For Li2S (antifluorite), the biaxial strain in the (110) plane is sought at which the density equals 1.69 g/cm³ to within 0.01 g/cm³. The density is calculated with PBEsol using SIESTA. Only the settings -1.5, 0, +1.5 and +3 % were available for the calculations.

A first calculation was made at +3 %. It gave 1.57 g/cm³. Since the value so far is too low and stretching a crystal usually lowers its density, the search continued with +1.5 %. This run gave 1.61 g/cm³. The last two results, joined by a straight line, indicate roughly -1.5 %. At -1.5 %, the closest setting, the result was 1.69 g/cm³. The result agrees with the target of 1.69 g/cm³ within the tolerance, so no further runs are needed. The search took three runs.